For SiGe3O8 (Pmmm), the share of Ge replaced by Sn is sought at which a volume per atom of 10.3 Å³ is obtained, with a tolerance of 0.1 Å³. All runs were carried out with rigid-ion Morse in LAMMPS. Only the settings 0, 33.3, 66.7 and 100 % could be sampled in the runs.

A first run at 0 % gives 9.1 Å³. Since the value at the extreme setting used first was too low, the search was continued on the only remaining side, with 66.7 %. A value of 10.4 Å³ was obtained. The result therefore agrees with the target of 10.3 Å³ within the tolerance, so no further runs were made. In total, two runs were required.